## Finding the share of Te replaced by Se that gives GaTlTe2 (I4/mcm) a target lattice parameter c

Calculations with PBEsol in the unnamed plane-wave code are used to find out at which share of Te replaced by Se the lattice parameter c of GaTlTe2 (I4/mcm) equals 6.396 Å, to within 0.020 Å. No run can be made at settings other than 0, 25, 50, 75 and 100 %.

Starting at 0 %, the calculation returns 6.765 Å. Because the first run was made at an extreme setting and came out too high, every remaining choice lies on one side of it. The workflow therefore moves to 25 %, and this run returns 6.665 Å.

A linear estimate from the last two results places the target near 92 %. The next run is therefore at 100 %, the closest setting available, and it gives 6.390 Å. This value matches 6.396 Å within the tolerance, which ends the search.